A minimum optical phonon frequency of 133.6 cm⁻¹, within 3.0 cm⁻¹, is the target for a search among 14 crystals that contain arsenic. The calculations use PBEsol in the unnamed plane-wave code, one candidate after another. For each candidate, the mean atomic mass is already available:

| candidate | structure | mean atomic mass (u) |
|---|---|---|
| YAlAsN | P3m1 | 51.20 |
| RbLuAsI | R3m | 115.56 |
| Ga4AsP3 | Amm2 | 55.84 |
| Sc6AsN5 | P31m | 34.56 |
| SiSnAs2 | I-42d | 74.16 |
| AlGaInAs3 | Imm2 | 72.72 |
| AlIn5As2N4 | Cm | 67.25 |
| B4Sb3As | Amm2 | 60.43 |
| Ga2AsN | P-4m2 | 57.09 |
| Ga3AlAs4 | Cm | 66.98 |
| In6SbAsP4 | Cm | 84.12 |
| Ga3InAs2P2 | P3m1 | 66.97 |
| Sr2CaMgCu4As4 | C2/m | 66.12 |
| Al3Ga2As5 | C2 | 59.50 |

Among crystals that contain arsenic, a higher mean atomic mass has mostly gone with a lower minimum optical phonon frequency in earlier results, and the search uses this as a guide.

Starting with SiSnAs2, the result is 31.9 cm⁻¹.

Too low, so the search moves to a lower mean atomic mass. The choice is Sc6AsN5, with 34.56 u, which gives 133.7 cm⁻¹.

This crystal meets the target of 133.6 cm⁻¹ within the tolerance and is the one that was looked for.